Which of 13 point defects in crystals that contain molybdenum has a change in volume per atom of 0.58 %, within 0.10 %? The change in volume per atom is calculated with PET-OMat-S+D3(BJ) in UPET, one candidate at a time.

Earlier calculations already provide the distance to the site's neighbours for each candidate. These values are:

| candidate | crystal structure | defect | mean distance to neighbours (Å) |
|---|---|---|---|
| Mo4Te2SeS5 | P3m1 | 25% Bi | 2.71 |
| WMo3Se2S6 | P3m1 | 16.7% N | 2.00 |
| Mo2TeSeS2 | P3m1 | I-doped, cell of 24 atoms | 2.72 |
| MoS2 | P6_3/mmc | Na-doped, cell of 54 atoms | 2.57 |
| WMoSe2S2 | P3m1 | I-doped, +1.5% biaxial strain in the (0001) plane, cell of 24 atoms | 2.74 |
| WMo3SeS7 | P3m1 | 16.7% Re | 2.40 |
| W2Mo2Se5S3 | P3m1 | Sb-doped, cell of 36 atoms | 2.74 |
| W2Mo2TeS7 | P3m1 | As-doped, cell of 36 atoms | 2.57 |
| WMoTeSe3 | P3m1 | 16.7% P | 2.45 |
| Mo2Se3S | P3m1 | Br-doped, cell of 24 atoms | 2.59 |
| MoTe4Br | P-1 | Cl-doped, cell of 24 atoms | 2.67 |
| WMo3Se3S5 | Cm | Cr-doped, cell of 24 atoms | 2.38 |
| W2Mo2SeS7 | Cm | Cl-doped, cell of 24 atoms | 2.47 |

Within point defects in crystals that contain molybdenum, earlier results link a larger distance to the site's neighbours to a larger change in volume per atom in most cases. Candidates are chosen with this in mind.

First, WMoTeSe3 with 16.7% P is calculated. Its change in volume per atom is -1.19 %. Since the value is below the target, the next candidate has a larger distance to the site's neighbours: Br-doped Mo2Se3S at 2.59 Å, giving 1.55 %. The result exceeds the target. Moving to a smaller distance to the site's neighbours, we take Cl-doped W2Mo2SeS7 (2.47 Å), which gives 0.12 %. That is too low, so a crystal with a larger distance to the site's neighbours comes next: Na-doped MoS2, with a distance to the site's neighbours of 2.57 Å. It gives 0.65 %. The target of 0.58 % is reached with Na-doped MoS2, at 0.65 %, after four runs.